Using PBE in VASP 6.6.1, the biaxial strain in the (001) plane was adjusted from run to run to bring the density of Si3Ge2C3 (Cmm2) to 4.019 g/cm³, within 0.008 g/cm³. The available settings are limited to -1.5, -0.75, 0, +0.75 and +1.5 %.

The first run, at +1.5 %, gives 3.986 g/cm³. The current value is too low, and stretching a crystal usually lowers its density. The search therefore continued with +0.75 %, which produced 4.024 g/cm³. As this is close enough to the target of 4.019 g/cm³, no further runs were needed.